Among 10 crystals of space group C2/m, we want one whose formation energy comes to -0.8421 eV/atom, within 0.0700 eV/atom. Calculations run one candidate at a time with PBEsol in SIESTA.

For each candidate, the mean nearest-neighbour distance from earlier calculations is as follows.

```
candidate,mean nearest-neighbour distance (Å)
SnPb4Te2S3,2.982
Ta2NbAlCo8,2.459
ZrHf4O10,2.175
MgHgSe10,2.548
CdSiO3,1.823
LiN3,1.454
MgHgTe10,2.864
Sr2SiCN4,1.707
TiTa2NbC4,2.194
Ga2In2SiO8,1.862
```

To pick the next candidate, it helps that in earlier results for crystals of space group C2/m, those with a larger mean nearest-neighbour distance mostly had a higher formation energy.

Our first calculation is for CdSiO3 and gives -1.9685 eV/atom. That is too low, so a crystal with a larger mean nearest-neighbour distance is next: TiTa2NbC4, whose mean nearest-neighbour distance is 2.194 Å. It gives -0.8143 eV/atom. This is the crystal we were looking for, so the search stops here.